### Adjustment of shear strain between [110] and [001] to reach a set Fermi velocity for ZrN (rock salt)

This search determined the shear strain between [110] and [001] at which the Fermi velocity of ZrN (rock salt) equalled 9.89 ×10⁵ m/s within 0.01 ×10⁵ m/s, using PBE in VASP. Calculations could be carried out only at 0, +0.75, +1.5 and +2.25 %.

The search began at +0.75 %, where the calculation gave 9.96 ×10⁵ m/s.

With the result too high and no direction yet known, the next run was placed at +2.25 %. It gave 9.89 ×10⁵ m/s.

This lay within the tolerance, and no further settings were tried.